Let me now determine at which biaxial strain in the (0001) plane the strain normal to the plane of AlAuO2 (P6_3/mmc) equals -0.52 % to within 0.05 %. I calculate it with SevenNet-0, running SevenNet. Runs are possible at -1, -0.5, +0.5 and +1 %, and at no other settings.

The first run, at -1 %, gives 0.52 %. I have a value that is too high. Because a crystal that is stretched in a plane usually gets thinner across it, the next setting to try is +0.5 %, and it yields -0.27 %. A linear estimate based on the last two runs points to about +0.97 %. At +1 %, the nearest available setting, the result is -0.54 %. That meets the target: at +1 % the value is -0.54 %, and it took three runs.

All the runs I went through are set out below in the order in which they were done.

| strain (%) | normal strain (%) |
|---|---|
| -1 | 0.52 |
| 0.5 | -0.27 |
| 1 | -0.54 |